Our search covers 13 films that contain phosphorus. The target is an ionisation energy of 5.293 eV with a tolerance of 0.030 eV. Each step is one calculation with revPBE in GPAW. A different method, PBE, was used to relax the structures first. We start from values found in earlier calculations. The following table gives the band gap for each candidate.

| candidate | crystal structure | film | band gap (eV) |
|---|---|---|---|
| Ga4SbAsP2(100) | – | 8 Å, Sb at the surface | 1.5 |
| InBP2(11-20) | R3m | 7.4 Å | 0.6 |
| AlInSbP(11-20) | R3m | 4.3 Å | 1.7 |
| Ga3As2P(100) | Imm2 | 8.0 Å | 1.2 |
| AlIn3P4(010) | Cm | 6.2 Å | 0.8 |
| Al4GaAs2P3(100) | Imm2 | 4.0 Å | 2.2 |
| Ga2SbP(110) | – | 9 Å, P at the surface | 0.4 |
| AlGa2P2N(100) | Imm2 | 7.3 Å | 0.5 |
| Ga2AsP(100) | – | 8 Å, As at the surface | 1.7 |
| AlGaSbP(11-20) | P3m1 | 4.1 Å | 1.7 |
| GaP(10-10) | wurtzite | 6.7 Å | 1.7 |
| GaPSe4(100) | I-4 | 12.0 Å | 1.3 |
| AlGa4P5(100) | Imm2 | 3.9 Å | 2.1 |

A trend from earlier results guides the choice. Among films that contain phosphorus, those whose band gap is larger mostly have an ionisation energy that is higher. The search opens with Ga4SbAsP2(100), whose ionisation energy turns out to be 5.104 eV. Too low. To bring the value up, we move to a larger band gap. The next candidate is Ga2AsP(100) with 1.7 eV, and it gives 5.300 eV. This is within the tolerance of the target, so this crystal is the one we were looking for.